We searched for the uniaxial strain along z that brought the energy above the undeformed crystal of CsPbCl3 (cubic perovskite) to 3.9 meV/atom, within 0.3 meV/atom, using PBE calculations performed with the unnamed code. The grid of settings comprised -3, -2.4, -1.8, -1.2 and −0.6 % only.

The first run, at −0.6 %, gave 0.2 meV/atom.

The run so far had given a value that was too low. The next setting, −1.2 %, was taken on the side indicated because the energy rises as the crystal is deformed further. It yielded 0.9 meV/atom.

The value had moved towards the target without reaching it, so the search continued in the same direction at −2.4 %, giving 3.7 meV/atom.

This was within the tolerance, and the search ended.